Which of 13 crystals of space group C2/c has a Debye temperature of 615.3 K, within 20.0 K? Calculations with MACE-MPA-0 in MACE are run for one candidate at a time. The following table gives the known mean atomic mass of each candidate.

| candidate | mean atomic mass (u) |
|---|---|
| PdAs2 | 85.4 |
| Ga2GeO5 | 36.5 |
| YSc2In2N5 | 47.8 |
| HfSi2O6 | 36.7 |
| Li2PbO2 | 50.6 |
| NaFeSn2O6 | 41.2 |
| LaNbSe4 | 91.3 |
| LuYSi2O7 | 39.3 |
| Na2LiAgO2 | 32.1 |
| SnPb2TeS2 | 120.8 |
| BaCuAgO2 | 68.1 |
| MgZnSi2O6 | 24.2 |
| PtP2 | 85.7 |

Among crystals of space group C2/c, a higher mean atomic mass mostly goes with a smaller value of the Debye temperature, according to earlier results. The search uses this relation.

The search starts with Li2PbO2, which gives 204.2 K.

Since the result is too low, a candidate with a lower mean atomic mass is chosen. MgZnSi2O6 has a mean atomic mass of 24.2 u and gives 608.0 K.

This is the crystal that was looked for. No further candidate needs to be examined.